## Screening crystals that contain molybdenum by density of states near the Fermi level

Which of 10 crystals that contain molybdenum has a density of states near the Fermi level of 0.382 states/eV per atom, within 0.010 states/eV per atom? We calculated the density of states near the Fermi level for one candidate at a time with r2SCAN in VASP. The crystal structures had been relaxed beforehand with PBE.

For all candidates the mean atomic mass is already available:

| candidate | structure | mean atomic mass (u) |
|---|---|---|
| VMoN2 | P-6m2 | 43.73 |
| TaMoN | R3m | 96.97 |
| WMoO5 | Amm2 | 51.40 |
| FeMoB2 | I4_1md | 43.35 |
| TaRe2Mo | P2/m | 162.33 |
| VMo3P4 | Pmm2 | 57.84 |
| FeMoPbP | Pm | 97.49 |
| Hf2Nb2MoN5 | I4mm | 70.88 |
| Hf2MoN3 | P-3m1 | 82.49 |
| ZrMoN2 | P-6m2 | 53.80 |

Earlier results for crystals that contain molybdenum suggest that the density of states near the Fermi level is mostly higher where the mean atomic mass is higher, and the search uses this as a guide. The first candidate is VMoN2, with a density of states near the Fermi level of 0.480 states/eV per atom. The value is too high, so the next candidate, FeMoB2, has a lower mean atomic mass (43.35 u). It yields 0.379 states/eV per atom. So this is the one, and the search is complete after two runs.